Which of these 9 crystals that contain aluminium has a band gap of 3.7 eV, to within 0.1 eV? We find out by calculating candidates one after another with PBE+D3 in SIESTA 5.4.2. The crystal structures had been relaxed beforehand with PBE+D3(BJ). For reference, the known values of mean atomic mass are:

| candidate | mean atomic mass (u) |
|---|---|
| AlB3As4 (Imm2) | 44.9 |
| AlB3P4 (Imm2) | 22.9 |
| Al8Se5S3 (Pm) | 44.2 |
| AlB5N6 (P-62m) | 13.8 |
| Al4TeSeS2 (P3m1) | 47.3 |
| AlH3O3 (P2_1/c) | 11.1 |
| AlGaTe2 (P3m1) | 88.0 |
| AlAgCl4 (C2/m) | 46.1 |
| AlInS3 (Cm) | 47.6 |

The choice is guided by earlier results for crystals that contain aluminium, where a higher mean atomic mass usually came with a smaller band gap.

Our first run is on Al4TeSeS2, which gives 0.4 eV.

Below target, so on to AlH3O3, where the mean atomic mass is lower (11.1 u). It gives 5.6 eV.

A linear estimate from the last two points lands at about 24.3 u for mean atomic mass. The closest remaining candidate is AlB3P4 (22.9 u), which gives 0.6 eV.

From the last two runs, a linear estimate suggests a mean atomic mass near 15.6 u. AlB5N6 is closest among the rest at 13.8 u, and it comes out at 3.7 eV.

That matches the target of 3.7 eV, and the search ends with this crystal.